The study searches 13 crystals that contain bismuth for one with a band gap of 0.9 eV, within 0.1 eV. We compute the band gap for one candidate after another, using r2SCAN in GPAW. The crystal structures stem from an earlier PBEsol relaxation. We start from the mean atomic mass, which the table gives for each candidate.

```
candidate    structure  mean atomic mass (u)
Sc2BiClO4       P4/mmm                 49.79
GaRu2Bi           P2_1                120.21
YBiH2O4             Pm                 45.49
AgBiO2        P6_3/mmc                 87.21
Li9BiSb2          Immm                 42.91
Cu4BiAs2PS4         Pm                 64.35
CuAgPdBi          P3m1                121.70
CuSnBi2             Pm                150.05
CuBiPCl         Pmn2_1                 84.74
NiBi2             P31m                158.88
Sc2TiBiO6           R3                 44.28
TaBiO4            Cmmm                 75.65
Sr2TaBiO6          R-3                 66.12
```

Earlier work on crystals that contain bismuth shows the band gap mostly falling as the mean atomic mass rises, so candidates with a higher mean atomic mass are expected to have a smaller band gap. The search starts with Sc2BiClO4 and yields 2.5 eV. Too high. The next candidate, GaRu2Bi, has a higher mean atomic mass (120.21 u) and yields 0.0 eV. A linear estimate from the last two results suggests a mean atomic mass of about 94.86 u. Among those left, AgBiO2 is nearest, at 87.21 u. Its result is 0.9 eV. This crystal is the one the search looks for, so it ends here.